Using PBEsol in VASP 6.6.1, I searched for the strain along [100] under uniaxial stress at which the volume per atom of AlInAsP (Pmm2) equals 24.14 Å³, within a tolerance of 0.02 Å³. Runs are possible only at the following settings: -2, -1, 0, +1 and +2 %.

The first run, at 0 %, gave 24.03 Å³. It is known that stretching a crystal usually gives it more volume. As the value was too low, the next run used +2 %, and the result was 24.23 Å³. The last two runs, joined by a straight line, suggest about +1.1 %. At +1 %, the nearest setting available, the result was 24.13 Å³. As this is within the tolerance, no further runs were needed. The search took three runs in total.